**Looking for the biaxial strain in the (0001) plane that gives Al5GaAs3P3 (P3m1) the wanted electronic permittivity**

We want the electronic permittivity of Al5GaAs3P3 (P3m1) at 9.254, within 0.009, and need the biaxial strain in the (0001) plane that gets us there. Method: PBEsol, program: the unnamed code. The available settings are limited to -2, -1, 0 and +1 %, and the answer must be sought among these.

First run at 0 %: 9.349.

That is too high, and one run doesn't show which way to go, so we tried +1 % next. It gives 9.435.

A straight line through the last two runs hits the target at about -1.1 %. The nearest available setting is -1 %, which gives 9.293.

The linear estimate says about -1.5 %. We ran the nearest available setting, -2 %, and got 9.258.

This falls within the tolerance of the target, and the search ends after four runs.